Computational screening of crystals of two elements by band gap

Which of 13 crystals of two elements has a band gap of 1.820 eV, within 0.100 eV? We calculate band gap for one candidate at a time, at the PBE+D3(BJ) level with Quantum ESPRESSO. Prior to these calculations, the geometries were relaxed using r2SCAN.

Below, the candidates are listed with their known mean atomic mass.

| candidate | mean atomic mass (u) |
|---|---|
| InAu2 (P6_3/mmc) | 169.6 |
| GaAs (zinc blende) | 72.3 |
| InN (zinc blende) | 64.4 |
| InP (wurtzite) | 72.9 |
| K3Sb (P6_3/mmc) | 59.8 |
| LiF (rock salt) | 13.0 |
| Sb2O3 (P4_2/mcm) | 58.3 |
| B6P (R-3m) | 13.7 |
| MgSe (rock salt) | 51.6 |
| InAs (zinc blende) | 94.9 |
| ZnF2 (rutile) | 34.5 |
| Cd3As2 (Pn-3m) | 97.4 |
| Cd3Sb2 (Pn-3m) | 116.2 |

Within crystals of two elements, previous results link a higher mean atomic mass mostly to a smaller band gap. The next candidate is chosen with this in mind. The first candidate, B6P, gives a band gap of 2.503 eV. A higher mean atomic mass is needed, and ZnF2 (34.5 u) is calculated next, returning 3.567 eV. Against expectation, ZnF2 moves the result away from the target, so more than mean atomic mass is at work. The search proceeds. Since the value is too high, InN is tried next, having a higher mean atomic mass of 64.4 u. It yields 0.000 eV. The linear estimate for mean atomic mass is about 49.1 u. Of the remaining candidates, MgSe (51.6 u) is nearest and returns 1.800 eV. This identifies the crystal sought, which concludes the search.